Screening crystals that contain nitrogen for a wanted shear modulus

We are looking for a crystal among 12 crystals that contain nitrogen with a shear modulus of 121 GPa, give or take 4 GPa. Each candidate is calculated in turn with r2SCAN in VASP 6.6.1. Earlier calculations give the formation energy for each candidate:

<table>
<tr><th>candidate</th><th>structure</th><th>formation energy (eV/atom)</th></tr>
<tr><td>AlSiCN</td><td>P3m1</td><td>−0.99</td></tr>
<tr><td>YSc2InN4</td><td>R-3m</td><td>−1.56</td></tr>
<tr><td>Sc4AlN5</td><td>I4/m</td><td>−1.98</td></tr>
<tr><td>YSc4N5</td><td>I4/m</td><td>−2.13</td></tr>
<tr><td>InBAsN</td><td>P3m1</td><td>−0.17</td></tr>
<tr><td>Ta6CN2</td><td>P312</td><td>−0.94</td></tr>
<tr><td>TiGa3N4</td><td>Pm-3m</td><td>−0.52</td></tr>
<tr><td>AlGaInN3</td><td>P6_3mc</td><td>−0.73</td></tr>
<tr><td>Mg3GaN</td><td>Pm-3m</td><td>−0.48</td></tr>
<tr><td>Ti3AlN4</td><td>Pm-3m</td><td>−1.73</td></tr>
<tr><td>Al2PN</td><td>R3m</td><td>−0.83</td></tr>
<tr><td>Hf2SN2</td><td>P-3m1</td><td>−2.06</td></tr>
</table>

Among crystals that contain nitrogen, a higher formation energy has mostly gone together with a lower shear modulus in earlier results, which helps guide the choice here. The first candidate, YSc4N5, gives 154 GPa. To bring the value down, we choose a crystal with a higher formation energy, namely YSc2InN4 (−1.56 eV/atom). The result is 123 GPa. So this crystal matches within the tolerance, and the search stops here.